# Selection of crystals of space group P-43m by Young's modulus

The aim is to identify, among 12 crystals of space group P-43m, a crystal with a Young's modulus within 3 GPa of 93 GPa. The Young's modulus is obtained with PET-OMAD-S in UPET 0.3.1 for a single candidate at a time. Earlier calculations provide the mean nearest-neighbour distance for every candidate. These values are given in the following table.

| candidate | mean nearest-neighbour distance (Å) |
|---|---|
| Cd3HgS4 | 2.5257 |
| ZnBe3Se4 | 2.2617 |
| Al3GaP4 | 2.3639 |
| Cd4TeS3 | 2.5726 |
| KNa7Se4 | 2.9563 |
| Li3NbS4 | 2.3593 |
| B4Sb3As | 2.1687 |
| Al3InSb4 | 2.6879 |
| NaLi4Ag3S4 | 2.5604 |
| Na3Li4AgS4 | 2.6163 |
| AlIn3Sb4 | 2.7347 |
| In4P3N | 2.3443 |

For crystals of space group P-43m, previous results indicate that the Young's modulus is mostly lower where the mean nearest-neighbour distance is larger. The choice of the next candidate is based on this trend. Starting with Cd4TeS3, one obtains a Young's modulus of 43 GPa. Being too low, this result points to a crystal with a smaller mean nearest-neighbour distance. The choice falls on Li3NbS4 (2.3593 Å), which yields 15 GPa. The result for Li3NbS4 moved away from the target, contrary to the rule of thumb. The mean nearest-neighbour distance is therefore not the only factor, and the search continues. A smaller mean nearest-neighbour distance is called for, as the last value was too low. For B4Sb3As, with a mean nearest-neighbour distance of 2.1687 Å, the calculation gives 181 GPa. Drawing a straight line through the last two points, one expects the target at a mean nearest-neighbour distance of roughly 2.2697 Å. ZnBe3Se4, with 2.2617 Å, lies nearest to this and yields 109 GPa. A straight line through the last two results places the target at a mean nearest-neighbour distance of about 2.2824 Å. Of the remaining candidates, In4P3N comes nearest (2.3443 Å), and it gives 93 GPa. Its value lies within the tolerance, and this crystal is accordingly the one that was sought. The search required five runs.